The question was at which strain along [010] under uniaxial stress the volume per atom of Sr5Sb3O12 (P-1) reached 14.912 Å³, within 0.009 Å³. It was answered with PBE calculations in VASP. Runs were available for -1.6, -0.8, 0, +0.8 and +1.6 %, and only for these.

Starting at 0 %, the calculation returned 14.812 Å³. It is known that stretching a crystal usually gives it more volume. With the value too low, +1.6 % was chosen next and gave 14.909 Å³. The result lay within the tolerance of the target, so no further runs were made.